We look among 13 crystals that contain tantalum for one with a volume per atom of 13.4 Å³, within 0.2 Å³. The volume per atom is calculated for one candidate at a time, with LDA in VASP. The known mean atomic masses of the candidates are as follows.

| candidate | mean atomic mass (u) |
|---|---|
| Ta2Ru (antifluorite) | 154.32 |
| TaGe2 (P6_222) | 108.74 |
| TaSe2 (CdI2 type) | 112.96 |
| Ta2O5 (Cmmm) | 63.13 |
| TaAgO3 (R-3c) | 67.36 |
| Ta3Ru (Fm-3m) | 160.98 |
| Ta3Au2AsO13 (Cm) | 64.19 |
| TaRu (P4/mmm) | 141.01 |
| TaSi2 (P6_422) | 79.04 |
| TaS2 (CdI2 type) | 81.69 |
| Ta3N (P-3m1) | 139.21 |
| TaCd (R-3m) | 146.68 |
| TaN (zinc blende) | 97.48 |

For crystals that contain tantalum, mean atomic mass and volume per atom mostly rise together in earlier results. A higher mean atomic mass therefore suggests a larger volume per atom.

We start with Ta3Ru. It gives 16.0 Å³.

Since the value is too high, we try TaSe2. Its mean atomic mass of 112.96 u is lower. The result is 20.5 Å³.

The value for TaSe2 moved away from the target. Thus mean atomic mass is not the only factor. We go on. Since the value is too high, we try Ta2O5. Its mean atomic mass of 63.13 u is lower. The result is 13.6 Å³.

The result is close enough to 13.4 Å³, so this is the crystal looked for.